Calculations with PBEsol in GPAW are used to find which of 12 films that contain silicon has an ionisation energy of 7.54 eV to within 0.10 eV, treating one candidate at a time. Structural relaxation had been performed separately, with PBE, before the values reported here were computed.

Values of the band gap from earlier calculations are available for all candidates and are collected below.

| candidate | crystal structure | film | band gap (eV) |
|---|---|---|---|
| Si3Sn(11-20) | R3m | 4.1 Å, H-capped | 2.041 |
| SnSiO4(010) | Cmmm | 13.0 Å | 1.385 |
| Si2N2O(010) | Cmc2_1 | 11.1 Å | 3.080 |
| SiO2(001) | rutile | 5.4 Å | 4.247 |
| Si2GeC(100) | Pmn2_1 | 3.4 Å | 0.796 |
| SiGeSn2(11-20) | R3m | 4.3 Å, H-capped | 1.647 |
| Si2GeSn(11-20) | R3m | 6.2 Å, H-capped | 1.424 |
| Si3Ge(11-20) | P3m1 | 15.6 Å, H-capped | 0.928 |
| SiGe6(100) | C2/m | 16.3 Å, H-capped | 0.519 |
| Y2Si3N4O3(100) | P-42_1m | 3.8 Å | 2.584 |
| LiSi2N3(110) | Cmc2_1 | 13.8 Å | 3.697 |
| SiGe2Sn3C6(010) | Cm | 15.3 Å | 0.450 |

Earlier results for films that contain silicon show that those with a larger band gap mostly have a higher ionisation energy. This guides the choice of candidates.

1. For Si2GeC(100), the first candidate, the result is 4.86 eV.
2. This is below the target, so a crystal with a larger band gap is taken next. The choice is LiSi2N3(110), whose band gap is 3.697 eV, and it gives 5.57 eV.
3. To bring the result up, a candidate with a larger band gap is needed. The next calculation is for SiO2(001), with a band gap of 4.247 eV, and gives 7.59 eV.

This lies within the tolerance, and the crystal is accordingly the one being looked for.